### Which pressure brings AlB2N3 (C2/m) to the target minimum direct gap?

We want the pressure that brings the minimum direct gap of AlB2N3 (C2/m) to 4.527 eV, allowing 0.009 eV either way. Calculations with HSE06@PBE in GPAW settle this. The geometries come from an earlier relaxation with r2SCAN+rVV10. We can only run the calculation at 0, 0.5, 1, 1.5 and 2 GPa.

The first run, at 0.5 GPa, gives 4.484 eV. The value is too low. With a single run we cannot yet tell the direction, so the next run is at 0 GPa, which gives 4.438 eV. A linear estimate based on the last two runs gives about 0.97 GPa. The closest available choice is 1 GPa, which yields 4.527 eV. That is inside the tolerance for a target of 4.527 eV, so we stop after three runs.